## Finding a crystal with a chosen isotopically pure lattice thermal conductivity at 300 K among crystals of three elements

Our task is to find, among 13 crystals of three elements, a crystal with an isotopically pure lattice thermal conductivity at 300 K of 11.94 W/(m K), within 1.00 W/(m K). Each candidate gets its own PBEsol calculation in VASP.

Earlier calculations tell us the Debye temperature of all the candidates. Let us write them down.

```json
[
  {"candidate": "Bi2SeO2", "structure": "I4/mmm", "elastic Debye temperature (K)": 241},
  {"candidate": "ZrPdSi", "structure": "half-Heusler", "elastic Debye temperature (K)": 382},
  {"candidate": "Mg3BeSe4", "structure": "P-43m", "elastic Debye temperature (K)": 279},
  {"candidate": "MgZn3Se4", "structure": "I-42m", "elastic Debye temperature (K)": 261},
  {"candidate": "CaMg2N2", "structure": "P-3m1", "elastic Debye temperature (K)": 714},
  {"candidate": "Al4Sb3P", "structure": "R3m", "elastic Debye temperature (K)": 312},
  {"candidate": "Zn2BeS3", "structure": "R3m", "elastic Debye temperature (K)": 417},
  {"candidate": "Cd2HgTe3", "structure": "P3m1", "elastic Debye temperature (K)": 149},
  {"candidate": "TiSnC2", "structure": "P-4m2", "elastic Debye temperature (K)": 427},
  {"candidate": "ScAuGe", "structure": "half-Heusler", "elastic Debye temperature (K)": 278},
  {"candidate": "GeSnO4", "structure": "Cmmm", "elastic Debye temperature (K)": 602},
  {"candidate": "KMgBi", "structure": "P4/nmm", "elastic Debye temperature (K)": 177},
  {"candidate": "In4AsP3", "structure": "P-43m", "elastic Debye temperature (K)": 278}
]
```

Here the Debye temperature helps us. For crystals of three elements, earlier results show that a higher Debye temperature mostly means a higher isotopically pure lattice thermal conductivity at 300 K, so we pick candidates accordingly.

We begin with ZrPdSi and get 26.77 W/(m K). That lands too high. We choose MgZn3Se4, which has a lower Debye temperature of 261 K, and get 12.15 W/(m K). Here we find it: this is the crystal we are after.